# Finding the number of layers that gives HfSe2 (CdI2 type) a chosen minimum direct gap

For HfSe2 (CdI2 type), the minimum direct gap should reach 2.16 eV, within 0.01 eV. The number of layers needed is found with GLLB-SC in GPAW 26.7.0. Relaxation of the structures was done separately, with PBE+D3(BJ). The choice is limited to 1, 2, 3 and 4 layers, since runs are possible only there.

The search starts at 3 layers, which gives 2.11 eV. Too low, but a single run gives no direction. A second run at 4 layers gives 2.09 eV.

Since the last step went the wrong way, 2 layers, on the other side, comes next and gives 2.16 eV. The result is within the tolerance, and no further run is needed.